The formation energy of PdSe (P4_2/m) as a function of share of Pd replaced by Pt

The task is to find the share of Pd replaced by Pt at which PdSe (P4_2/m) has a formation energy of -0.3333 eV/atom, to within 0.0020 eV/atom. The calculations use PET-OMat-S in UPET 0.3.1. The calculations can be set up for the following settings and no others: 0, 37.5, 62.5, 87.5 and 100 %.

The search begins at 100 %, with a result of -0.2942 eV/atom. The first result, taken at an end of the range, was too high. This leaves only one direction open. Running with 87.5 % gives -0.3012 eV/atom. From the last two runs, a linear estimate gives roughly 30 %. The nearest setting is 37.5 %, with a result of -0.3199 eV/atom. A straight line through the last two points hits the target at about 2 %. At 0 %, the closest available, we obtain -0.3325 eV/atom. The result lies within the tolerance, and the target of -0.3333 eV/atom is met after four runs.